# The biaxial strain in the (111) plane that gives SrS (rock salt) a chosen mean nearest-neighbour distance

The target is a mean nearest-neighbour distance of 3.010 Å for SrS (rock salt), within 0.004 Å. The setting to vary is biaxial strain in the (111) plane. Each run uses PBEsol in Quantum ESPRESSO 7.5. The settings at which a calculation may be performed are restricted to 0, +1.5, +3 and +4.5 %.

Start at +3 %. The result is 3.020 Å. So far the result was too high. It is known that stretching a crystal usually moves its atoms apart. That pointed to 0 % as the next setting. The run gave 2.984 Å. Draw a straight line through the last two results. It meets the target near +2.2 %. The closest setting is +1.5 %, which gives 3.002 Å. No setting meets the target of 3.010 Å. The target lies between the results for +1.5 % and +3 %. These two settings are neighbours. Neither result is within the tolerance. The closest is +1.5 %, at 3.002 Å. A straight line between the two results reaches 3.010 Å at about +2.2 %.